For ZnS (wurtzite), the strain along [0001] under uniaxial stress is to be found at which the volume per atom comes to 19.12 Å³, with a tolerance of 0.01 Å³. The runs are done with LDA in SIESTA. Runs can be performed at the following settings only: 0, +0.8, +1.6 and +2.4 %.

A starting run at 0 % yields 18.97 Å³.

Because stretching a crystal usually gives it more volume, a value that is too low indicates on which side the next setting should lie. The setting +1.6 % was taken and yielded 19.11 Å³. This result is accepted, as it falls within the tolerance of the target. The search required two runs.